### A search over crystals that contain antimony for a set minimum direct gap

Which crystal has a minimum direct gap of 0.895 eV, within 0.100 eV? There are 11 crystals that contain antimony to choose from. We calculate the minimum direct gap for one at a time, with r2SCAN in VASP 6.6.1. The table lists the formation energy for each candidate. These values come from earlier calculations.

| candidate | structure | formation energy (eV/atom) |
|---|---|---|
| K3SbBr6 | Fm-3m | -1.501 |
| Ga4InSb4P | I-4 | -0.254 |
| K3SbCl6 | Fm-3m | -1.676 |
| Ga4SbP3 | P6_3mc | -0.393 |
| AlIn4SbAs4 | Cm | -0.386 |
| Sb2O3 | Pccn | -1.472 |
| CuSbTeSe | R3m | -0.099 |
| Al2In4Sb3As3 | C2 | -0.339 |
| Ba2InSbO6 | Fm-3m | -2.462 |
| AlGaIn2Sb4 | Cm | -0.235 |
| AlGa3InSb5 | R3m | -0.220 |

To choose, we look at earlier results for crystals that contain antimony. There, a smaller minimum direct gap mostly goes with a higher formation energy. The search begins with AlIn4SbAs4, which gives 0.379 eV. Too low. We move to a lower formation energy and choose Ga4SbP3 (-0.393 eV/atom). This gives 0.862 eV. This is the crystal sought. We found it after two runs.